Calculations with PBE in VASP 6.6.1 are used to find which of 13 crystals of four elements has a volume per atom of 23.15 Å³. Candidates are taken one by one, and a deviation of up to 0.60 Å³ is accepted.

The candidates and their known mean atomic masses are as follows.

| candidate | mean atomic mass (u) |
|---|---|
| InTlPb2I6 (Amm2) | 150 |
| Cr8PdSi2Sb4 (I-42m) | 71 |
| AlGa6As5P2 (Cm) | 63 |
| Na2PbPN (P4/mmm) | 60 |
| ZrHfNb3N5 (Imm2) | 62 |
| MgAl2N2F2 (F-43m) | 21 |
| Ti2VNiSi4 (Pm) | 40 |
| NbV2WSi8 (Pmmm) | 50 |
| DyHo4Mn2Sb (I4/mcm) | 132 |
| NaCa2OsO6 (Fm-3m) | 39 |
| Sr4CuAgO8 (C2/m) | 46 |
| RbErFe4As4 (Cmmm) | 78 |
| Sr2TiRuO6 (P4/mbm) | 42 |

Previous results for crystals of four elements suggest a link: a higher mean atomic mass mostly comes with a larger volume per atom. The choice of candidates follows this.

First comes InTlPb2I6, with a volume per atom of 43.31 Å³.

The result is above the target. A crystal with a lower mean atomic mass is next, AlGa6As5P2 at 63 u, and it gives 22.85 Å³.

With 22.85 Å³, AlGa6As5P2 meets the target. In total, two runs were made.